## Screening crystals that contain aluminium for a target effective electron mass

Which of 15 crystals that contain aluminium has an effective electron mass of 0.11 mₑ, to within 0.02 mₑ? We calculate the effective electron mass for one candidate at a time, using r2SCAN in VASP 6.6.1.

Here is the band gap of each candidate, as found in earlier calculations.

```
candidate      structure  band gap (eV)
Al4GaAs3N2         I-4m2           1.36
Al3SbAsP            Pmm2           1.00
Al8As5P3            Amm2           1.71
NbAlO4            Cmc2_1           3.48
Y3Sc2AlN6             Cm           0.72
AlGaTlP3            P3m1           0.90
YAlInN3             Imm2           1.85
AlGa2In3N6          Amm2           0.91
AlIn2Sb3            Imm2           0.62
Na3AlF6            Fm-3m           7.11
AlIn3Sb2P2          Amm2           0.39
AlGa5Sb4As2           C2           0.64
Zn4AlGaAg2Se8       Amm2           1.43
Zn4AlInO7       P6_3/mmc           1.77
Al2Ga3InN6            R3           2.45
```

For crystals that contain aluminium, earlier results suggest that the effective electron mass is mostly larger where the band gap is larger. This is our guide in choosing the next candidate. We begin with Zn4AlInO7, which gives an effective electron mass of 0.26 mₑ. The result is above the target, so the next candidate should have a smaller band gap. We choose Al4GaAs3N2, with 1.36 eV, and get 0.21 mₑ. Fitting a straight line to the last two results, we expect the target near a band gap of 0.54 eV. We try AlIn2Sb3, the nearest remaining candidate at 0.62 eV, and get 0.04 mₑ. A straight line through the last two results puts the target at a band gap of about 0.92 eV. Of the crystals left, AlGa2In3N6 comes nearest, with 0.91 eV, and it gives 0.28 mₑ. Since the value is too high, we look for a smaller band gap. AlGa5Sb4As2 has 0.64 eV, and its result is 0.04 mₑ. That falls short of the target, so we choose a candidate with a larger band gap, namely AlGaTlP3 at 0.90 eV. The calculation gives 0.10 mₑ. That falls within the tolerance, so the search among the crystals is complete.